For Si3Ge2SnN8 (Pm), the biaxial strain in the (010) plane giving a density of 4.56 g/cm³, within 0.02 g/cm³, was sought. The runs used PBE in the unnamed plane-wave code. Runs were available for -2.4, -1.2, 0, +1.2 and +2.4 %, and only for these.

The search began at 0 %, which gave 4.48 g/cm³. It is known that stretching a crystal usually lowers its density. With the value too low, -2.4 % was chosen next and gave 4.67 g/cm³. The straight line through the last two points crossed the target at about -1.0 %. At -1.2 %, the nearest setting, the result was 4.57 g/cm³. This lay close enough to 4.56 g/cm³, and the search was ended after three runs.